The aim is to find the biaxial strain in the (010) plane at which OsAs2 (Pnnm) has a band gap of 0.55 eV, to within 0.01 eV. The runs use PBE in GPAW 26.7.0. The settings available for the runs are 0, +0.5, +1 and +1.5 %, and no others.

Run one is at 0 %. It gives 0.60 eV. The value from the first run, made at the extreme setting, is too high. With only one direction left, we take +0.5 % next. The result is 0.55 eV. This meets the target of 0.55 eV within the tolerance. The search is complete.